We have 16 crystals that contain niobium. We want one whose density is 13.2 g/cm³, give or take 0.3 g/cm³. The density comes from PBEsol calculations in VASP, one crystal after another. Each candidate has a known mean atomic mass, as follows:

| candidate | mean atomic mass (u) |
|---|---|
| Zr2Nb2ReW (C2/m) | 123 |
| Nb5MoN6 (P-6m2) | 54 |
| HfNbW2Mo2 (Imm2) | 138 |
| KLaNbRuO6 (F-43m) | 47 |
| Zr2HfNb2N5 (Cm) | 62 |
| TaNbP2 (Pmm2) | 84 |
| HfTiTa4Nb4C10 (P2/m) | 72 |
| HfTaNbN3 (P3m1) | 82 |
| TaNbV4N6 (Amm2) | 47 |
| Nb2V2SiGe (P4mm) | 65 |
| Ti2Nb3CN4 (Immm) | 44 |
| TaNb2N3 (C2/m) | 68 |
| Ti3Nb2Al3 (P6_3/mcm) | 51 |
| Ti2NbC3 (Immm) | 37 |
| NbWSi3C5 (P3m1) | 42 |
| NbTlC2 (P6_3mc) | 80 |

For crystals that contain niobium, a higher mean atomic mass mostly means a higher density. We use this to choose the next candidate.

The search begins with NbWSi3C5, which gives 6.1 g/cm³. This is too low. So the next crystal should have a higher mean atomic mass. We take Zr2Nb2ReW, with mean atomic mass 123 u. It gives 11.0 g/cm³. Since the result is too low, we choose a crystal with a higher mean atomic mass. This is HfNbW2Mo2, at 138 u. Its result is 13.3 g/cm³. The result is within the tolerance of the target. We have found the crystal.